**Locating the share of Ni replaced by Co that yields a desired net spin moment per atom for LaZnNi4 (P-6m2)**

Using VASP with SCAN, we search for the share of Ni replaced by Co that brings the net spin moment per atom of LaZnNi4 (P-6m2) to 0.78 μB within 0.04 μB. Before the calculations, each crystal structure was relaxed with PBEsol. Only the settings 12.5, 50, 75 and 100 % are admissible for the calculations.

The search begins at 75 %, with a result of 0.67 μB. Too low, but a single point leaves the direction open, so a second run follows at 12.5 %. It yields 0.18 μB. Linear estimation from the two latest runs gives about 89 %. The nearest available setting is 100 %, which returns 0.87 μB. The target of 0.78 μB is bracketed by the neighbouring settings 75 % and 100 %, and no setting lies in between. Of the two, 100 % comes closer with 0.87 μB, still outside the tolerance. Linear interpolation suggests about 89 %.

All runs described above are listed below in the order performed.

| share replaced (%) | net moment per atom (μB) |
|---|---|
| 75 | 0.67 |
| 12.5 | 0.18 |
| 100 | 0.87 |